This entry tracks the search for the biaxial strain in the (111) plane that brings the mean nearest-neighbour distance of RbZnF3 (cubic perovskite) to 2.277 Å, within 0.001 Å, using PBE calculations in the unnamed plane-wave code. The available runs cover 0, +0.5, +1 and +1.5 %, and nothing in between or beyond.

Starting at 0 %, we get 2.267 Å. The value so far is too low. Since stretching a crystal usually moves its atoms apart, the next setting to try is +0.5 %, which gives 2.270 Å. Drawing a straight line through the last two results puts the target near +1.67 %. The nearest setting we can use is +1.5 %, with a result of 2.277 Å. It is within the tolerance, so the search is done after three runs.